## Locating a crystal with a given lattice parameter c among crystals with the wurtzite structure

We search 12 crystals with the wurtzite structure for a lattice parameter c of 5.29 Å, with a tolerance of 0.09 Å, calculating one candidate at a time with r2SCAN+rVV10 in VASP 6.6.1. Each candidate is listed below together with its mean atomic mass, which is known in advance.

\begin{tabular}{lr}
\hline
candidate & mean atomic mass (u) \\
\hline
SiGe & 50.36 \\
ZnSe & 72.18 \\
BN & 12.41 \\
CdTe & 120.00 \\
BP & 20.89 \\
AlP & 28.98 \\
HgSe & 139.78 \\
CdS & 72.23 \\
TaP & 105.96 \\
WN & 98.92 \\
InP & 72.90 \\
InN & 64.41 \\
\hline
\end{tabular}

Previous work on crystals with the wurtzite structure shows that a higher mean atomic mass mostly comes with a larger lattice parameter c, which gives us a sensible order in which to try the candidates.

The first candidate is HgSe, whose lattice parameter c comes out at 7.13 Å. The result is above the target, so we move to a crystal with a lower mean atomic mass. We choose InN (64.41 u), which gives 5.71 Å. A linear estimate from the last two results suggests a mean atomic mass of about 42.12 u. Among those left, SiGe is nearest, with 50.36 u. Its result is 6.45 Å. Contrary to the rule of thumb, SiGe takes us further from the target. Clearly the mean atomic mass does not decide everything, but we carry on. Since the value is too high, we try BN, whose mean atomic mass is lower at 12.41 u. The result is 4.21 Å. A straight line through the last two results puts the target at a mean atomic mass of about 30.71 u. Of the remaining candidates, AlP comes nearest (28.98 u), and it gives 6.34 Å. From a straight line through the two most recent results, we need a mean atomic mass of about 20.81 u. BP, with 20.89 u, is the closest of the remaining candidates and gives 5.28 Å. The target of 5.29 Å is met within the tolerance, so this is the crystal we wanted.